The task is to find which of 11 sheets that contain tellurium has a band gap of 1.095 eV, within 0.050 eV. The band gap is calculated for one candidate at a time, with rVV10 in VASP 6.6.1.

Earlier calculations provide the mean nearest-neighbour distance for each of the candidates, which we collect in the table below.

```
candidate            form  mean nearest-neighbour distance (Å)
SnSb2Te2Se2  single layer                               2.9821
SiTe2        single layer                               2.5594
MoTe2            2 layers                               2.7690
MoTeSe       single layer                               2.6452
WMoTe3S      single layer                               2.6016
SnAs2Te2Se2  single layer                               2.8502
SnSb2Te4         2 layers                               3.1244
In2SnTe2Se2  single layer                               2.9087
GeSb2Te2S2       2 layers                               2.8425
WTe2         single layer                               2.7725
GeSb2Te3Se       2 layers                               2.9777
```

Since earlier results for sheets that contain tellurium show that a larger mean nearest-neighbour distance mostly comes with a smaller band gap, we choose the next candidate with this in mind.

Beginning with SnAs2Te2Se2, we find a band gap of 0.235 eV. The value is too low. A smaller mean nearest-neighbour distance should help, so we take SiTe2, whose mean nearest-neighbour distance is 2.5594 Å, and obtain 1.122 eV. We have therefore found the crystal in question and can stop here.